### Picking a crystal from crystals of space group R-3m by its Debye temperature

The question is which of 9 crystals of space group R-3m has a Debye temperature of 395.4 K, within 10.0 K. I calculated candidates one at a time using PBEsol in the unnamed code.

Known mean atomic mass of the candidates:

| candidate | mean atomic mass (u) |
|---|---|
| MgSn2As2 | 82 |
| Ag5Pt3 | 141 |
| V2AlC | 35 |
| Y3AlN4 | 44 |
| MgSn2P2 | 65 |
| Sc2GeS | 49 |
| Cs4HfGeCl12 | 67 |
| AlGaAu | 98 |
| MgSn2Sb2 | 101 |

In earlier results for crystals of space group R-3m, the Debye temperature is mostly lower when the mean atomic mass is higher. This trend guides the choice.

First candidate: MgSn2Sb2, with 219.4 K.

To bring the value up I chose MgSn2P2, with a lower mean atomic mass (65 u). It gives 298.4 K.

Below the target, so I went to a lower mean atomic mass. Y3AlN4 (44 u) gives 595.2 K.

Since the result is above the target, I picked Sc2GeS, with a higher mean atomic mass of 49 u. Its result is 390.1 K.

This crystal is the match, and the search is finished after four runs.